# Choosing among crystals that contain selenium by their band gaps

We search 17 crystals that contain selenium for a band gap of 0.897 eV, allowing 0.100 eV. The candidates are calculated one after another with TASK, using VASP. All crystal structures had first been relaxed with HSE06+D3, and the calculations start from these. For all candidates, the mean atomic mass is known in advance:

| candidate | structure | mean atomic mass (u) |
|---|---|---|
| Se2C | P4_2/mnm | 56.7 |
| Bi4P2Se3 | P-3m1 | 126.1 |
| MoSe2 | R3m | 84.6 |
| PH2SeC8F3 | P-1 | 17.7 |
| Sb2TeSe2 | R-3m | 105.8 |
| Al2Se5 | C2/m | 64.1 |
| Se2C | Cmce | 56.7 |
| Se2C | Pa-3 | 56.7 |
| Bi4Sb2Se3 | P-3m1 | 146.3 |
| Zr3HfSe12 | Cm | 87.5 |
| Sb2TeSe2 | R3m | 105.8 |
| BiSe2 | C2/m | 122.3 |
| In2TeSe | P-3m1 | 109.1 |
| SnSe2 | CdI2 type | 92.2 |
| InSe | R3m | 96.9 |
| SeC | Pnma | 45.5 |
| SiSe2 | CdI2 type | 62.0 |

Among crystals that contain selenium, a higher mean atomic mass mostly goes with a smaller band gap, according to earlier results. We use this to choose the next candidate. We begin with Se2C (Cmce). Its band gap comes out as 3.241 eV. This is too high, so the next candidate should have a higher mean atomic mass: Bi4P2Se3, with 126.1 u. It gives 1.049 eV. To bring the value down, we pick a crystal whose mean atomic mass is higher: Bi4Sb2Se3, at 146.3 u. The result is 0.908 eV. This is the crystal we were looking for, so the search ends here.